We seek the biaxial strain in the (001) plane for which the calculated volume per atom of KLiAu2S2 (Amm2) equals 26.839 Å³ within 0.030 Å³. All runs use PBE in the unnamed code. For this question, the available settings are -0.8, 0, +0.8 and +1.6 % only.

The search starts at 0 %. The result there is 26.616 Å³. The current value is too low, and stretching a crystal usually gives it more volume. Accordingly, +1.6 % is chosen next. It gives 27.044 Å³.

A straight line through the last two runs reaches the target at about +0.83 %. The nearest available setting is +0.8 %, which gives 26.824 Å³. This agrees with the target of 26.839 Å³ to within the tolerance, which ends the search after three runs.